This section describes how I searched 10 crystals of space group P3m1 that contain sulfur for an elastic constant C12 of 32 GPa (within 1 GPa), computing the elastic constant C12 for each candidate in turn with PET-OMat-S in UPET 0.3.1. Each candidate's mean nearest-neighbour distance was already available from earlier calculations. I list them here.

| candidate | mean nearest-neighbour distance (Å) |
|---|---|
| Cd2HgS3 | 2.5752 |
| Zn2SeS | 2.3929 |
| Cd2SeS | 2.6019 |
| Hg4Te2SeS | 2.7279 |
| Zn3Hg5SeS7 | 2.4836 |
| Cu6Te2SeS3 | 2.3380 |
| MgCd4Hg3Se4S4 | 2.5844 |
| Mn2NiSeS2 | 2.4413 |
| Be3HgTe2S2 | 2.2925 |
| Pb3TeSeS | 3.0922 |

Earlier results for crystals of space group P3m1 that contain sulfur show that those with a larger mean nearest-neighbour distance mostly have a lower elastic constant C12. I used this to guide the choice of the next candidate. For the first candidate, Zn3Hg5SeS7, the calculation gives 39 GPa. Because this is too high, I picked Cd2SeS next, with a larger mean nearest-neighbour distance (2.6019 Å). The calculation yields 41 GPa. Against the rule of thumb, Cd2SeS moved the result away from the target. The mean nearest-neighbour distance evidently does not determine the outcome alone, and the search continued. Since the result exceeds the target, the next candidate has a larger mean nearest-neighbour distance. I took Hg4Te2SeS (2.7279 Å) and obtained 31 GPa. This crystal is therefore the one I was looking for.